# Density of states near the Fermi level of Ge3C (P6_3mc) as a function of thickness of a film with (10-10) faces

This search seeks the thickness of a film with (10-10) faces at which the density of states near the Fermi level of Ge3C (P6_3mc) equals 0.236 states/eV per atom within 0.010 states/eV per atom, computed with r2SCAN+rVV10 in VASP. All crystal structures had been relaxed with PBEsol prior to these calculations. The accessible settings are restricted to 6.2, 9.3, 12.5 and 15.6 Å.

The run at 9.3 Å returns 0.302 states/eV per atom. Since the result is too high and a single run fixes no direction, 15.6 Å is tried next and gives 0.178 states/eV per atom. The target falls between 9.3 Å and 15.6 Å. The intermediate setting 12.5 Å gives 0.243 states/eV per atom. This is within tolerance, and the search ends.

All runs described above are listed below in the order performed.

| thickness (Å) | DOS within 0.2 eV of the Fermi level (states/eV per atom) |
|---|---|
| 9.3 | 0.302 |
| 15.6 | 0.178 |
| 12.5 | 0.243 |